The ionisation energy should be 5.588 eV, within 0.050 eV. Candidates: 11 films that contain zinc, calculated in turn with PBEsol in GPAW.

Known band gaps of the candidates, from earlier calculations:

\begin{tabular}{lrrr}
\hline
candidate & crystal structure & film & band gap (eV) \\
\hline
ZnHg2Te2Se(100) & Imm2 & 6.6 Å & 0.8 \\
Zn3Se2S(110) & – & 12 Å, S at the surface & 1.7 \\
Zn2BeS3(11-20) & P3m1 & 5.5 Å & 2.3 \\
SrZnNF(100) & P4/nmm & 5.5 Å & 0.7 \\
ZnCd2Te3(100) & I-4m2 & 9.0 Å & 1.5 \\
Zn3Te2Se(11-20) & P3m1 & 4.2 Å & 2.4 \\
ZnCdSeS(11-20) & R3m & 4.1 Å & 2.2 \\
MgZn2CdO4(11-20) & P3m1 & 6.6 Å & 1.5 \\
ZnCd3Te4(010) & Cm & 11.3 Å & 1.6 \\
MgZnCdO3(11-20) & P3m1 & 4.6 Å & 1.2 \\
ZrZnO3(11-20) & R3c & 10.6 Å & 3.1 \\
\hline
\end{tabular}

In earlier results for films that contain zinc, band gap and ionisation energy mostly rise together: a larger band gap goes with a higher ionisation energy. The next candidate is chosen on that basis.

The first candidate is Zn2BeS3(11-20). Its ionisation energy comes out as 6.197 eV.

The result is too high. Moving to a smaller band gap, Zn3Se2S(110) at 1.7 eV gives 5.730 eV.

To bring the value down, ZnCd3Te4(010) is chosen for its smaller band gap (1.6 eV). Result: 5.318 eV.

The search ended without a match. Based on the results so far and the search rule, the wanted crystal should have a band gap between 1.6 eV and 1.7 eV, but none of the untried candidates falls in that range. The closest result was that of Zn3Se2S(110), at 5.730 eV.